**Locating the strain along [0001] under uniaxial stress at which ZrSiC2 (R3m) attains a given mean nearest-neighbour distance**

This section reports on a search for the strain along [0001] under uniaxial stress at which ZrSiC2 (R3m) attains a mean nearest-neighbour distance of 1.9763 Å, with a tolerance of 0.0010 Å. All runs use PBEsol in the unnamed plane-wave code. The available settings are limited to 0, +0.75, +1.5 and +2.25 %, and calculations at intermediate values are not possible.

The initial run was made at 0 % and produced 1.9697 Å.
It is established that stretching a crystal usually moves its atoms apart. Given that the value so far is too low, the next setting to examine is +0.75 %, and its result is 1.9745 Å.
The direction of the last step was correct, but its size was not sufficient. Proceeding further to +1.5 % gave 1.9796 Å.
The available settings do not permit a result within the tolerance. The results for +0.75 % and +1.5 %, which are adjacent, bracket the target of 1.9763 Å without either falling inside the tolerance. The setting +0.75 % comes nearest, with 1.9745 Å, and linear interpolation gives an estimate of about +1.01 % for the target.